Which of 14 crystals that contain calcium has a cohesive energy of 4.343 eV/atom within 0.070 eV/atom? Candidates are calculated one after the other with AFQMC in the unnamed code with VASP 6.6.1. All calculations used geometries relaxed beforehand with r2SCAN.

The following table lists the candidates with their mean atomic masses, which are known beforehand.

```
candidate    structure  mean atomic mass (u)
CaF2            rutile                    26
CaSe          P6_3/mmc                    60
Ca2CdO3          P-3m1                    40
Ca2SiGeO6        Fm-3m                    28
CaC2          P4_2/mnm                    21
Cs2Ca2AsP         P4mm                    75
CaF2              Pnnm                    26
Ca2SiGeN4          I-4                    30
CaMgC4            Cmmm                    19
Ca2SiO4         I4/mmm                    25
SrCa2O3           Immm                    36
CaSe       zinc blende                    60
CaTe         NiAs type                    84
CaBiAsO6          P312                    47
```

In earlier results for crystals that contain calcium, mean atomic mass and cohesive energy mostly change in opposite directions. Candidates are chosen accordingly.

CaSe (zinc blende) is calculated first and gives 4.165 eV/atom. The result falls short of the target. The next candidate has a lower mean atomic mass: CaBiAsO6 (47 u), which gives 4.341 eV/atom. The result matches the target, which identifies this crystal as the one sought and ends the search.